# Which value of the strain along [0001] under uniaxial stress gives HfSe2 (CdI2 type) the wanted density

We sought the strain along [0001] under uniaxial stress at which the density of HfSe2 (CdI2 type) reaches 7.49 g/cm³, within 0.01 g/cm³. The density was calculated with r2SCAN+D3(BJ) in VASP. Only -2, -1, 0, +1 and +2 % are available as settings for the runs.

The run at 0 % gives 7.42 g/cm³.

The current result is too low. Because stretching a crystal usually lowers its density, the search moved to -1 %, which gave 7.49 g/cm³.

The result is close enough to 7.49 g/cm³, so no further runs were needed.